We search 9 crystals of space group I-43m for one with an effective hole mass of 1.567 mₑ (to within 0.030 mₑ), calculating candidates one by one with r2SCAN in VASP.

For each candidate, the minimum direct gap is already known from earlier calculations:

```
candidate  minimum direct gap (eV)
Na3TaS4                      2.544
Na3SbS4                      2.421
Na3AsSe4                     0.923
Na3NbS4                      2.128
Li3SbS4                      2.321
TaTl3O4                      3.162
K3SbS4                       2.727
Na3SbO4                      3.091
Na3VSe4                      0.877
```

In earlier results for crystals of space group I-43m, candidates with a larger minimum direct gap were mostly those with a larger effective hole mass. This informs which one we try next.

Our first calculation, for Na3SbO4, yields 2.232 mₑ. To bring the value down, the search moves to a smaller minimum direct gap and takes Na3NbS4 (2.128 eV), which gives 0.863 mₑ. Drawing a straight line through the latest two results gives a minimum direct gap of about 2.623 eV. We calculate Na3TaS4 (2.544 eV) and obtain 0.865 mₑ. The value is too low, and K3SbS4, having a larger minimum direct gap of 2.727 eV, is therefore examined. It gives 1.570 mₑ. This crystal fits the search, and no further candidates need to be checked.